Selecting from crystals that contain indium by minimum direct gap

Among 10 crystals that contain indium, we look for one whose minimum direct gap is 1.299 eV, allowing 0.050 eV. Each candidate's minimum direct gap is calculated in turn using HSE06 in VASP 6.6.1. All structures had been relaxed with PBEsol before the properties were calculated with a different method.

For each candidate, the mean atomic mass is known in advance, as the following table shows.

| candidate | structure | mean atomic mass (u) |
|---|---|---|
| Sc2In3B3N8 | Pm | 36 |
| In6WO12 | R-3 | 56 |
| Al5In2As7 | I-4m2 | 64 |
| Y2Sc2InN5 | I4mm | 45 |
| In6AsP5 | Pm | 77 |
| Al3In5As4P4 | Cm | 67 |
| Ga4InP5 | R3m | 55 |
| In2Te5 | I4/m | 124 |
| In2Te3 | Imm2 | 122 |
| AlGa2In2Sb5 | R3m | 100 |

Since earlier results for crystals that contain indium show that a higher mean atomic mass mostly comes with a smaller minimum direct gap, we choose the next candidate with this in mind.

The search starts with AlGa2In2Sb5, for which the result is 0.394 eV.

The value is too low. A lower mean atomic mass should help, so we take Al3In5As4P4, whose mean atomic mass is 67 u, and obtain 1.513 eV.

The linear estimate from the last two results is a mean atomic mass of roughly 73 u. Among those left, In6AsP5, at 77 u, is nearest, and its calculation gives 1.296 eV.

This is the crystal we were looking for, so the search ends here after three runs.